The aim of this series of runs is to find the strain along [001] under uniaxial stress at which the mean nearest-neighbour distance of GeSn3Pb4 (P2) reaches 2.7823 Å, within 0.0005 Å. Each run is a PBEsol calculation in GPAW. Calculations in this data set can be run only at -2, -1, 0, +1 and +2 %, and no intermediate settings are available.

The first run, at 0 %, gives 2.7867 Å. The value so far was too high, and since stretching a crystal usually moves its atoms apart, the search moved to -1 %, which gave 2.7843 Å. Drawing a straight line through the two most recent results puts the target at about -1.8 %. The closest setting that can be used is -2 %, which gives 2.7822 Å. That result lies close enough to the target of 2.7823 Å, and no further runs were needed.